This search looked for a crystal among 12 crystals of space group Cm whose mean nearest-neighbour distance came to 2.38 Å within 0.03 Å, calculating each candidate in turn with PBEsol in the unnamed plane-wave code.

The candidates and their known values of mean atomic mass were as follows.

```
candidate      mean atomic mass (u)
Zn2AlAgS3O                       47
Si5Pb3                           95
Al2In3SbAs4                      82
Zn3Ga3SbAs2S3                    64
VGaC2                            36
Al3Ga3AsP5                       43
CrNi10W                          69
Ge4Sn2Te3Se3                     96
AlGaIn2As4                       78
ZrHf3Pb8                        190
Zn2CdTe2Se                       96
Zr8C3N5                          52
```

In earlier results for crystals of space group Cm, those with a higher mean atomic mass had mostly shown a larger mean nearest-neighbour distance. The candidates were selected on this basis. The first candidate, Al2In3SbAs4, gave a mean nearest-neighbour distance of 2.54 Å. A result that high called for a lower mean atomic mass. The next candidate, Zn3Ga3SbAs2S3, with a mean atomic mass of 64 u, gave 2.38 Å. The result matched the target of 2.38 Å within the tolerance, so this crystal was the one sought.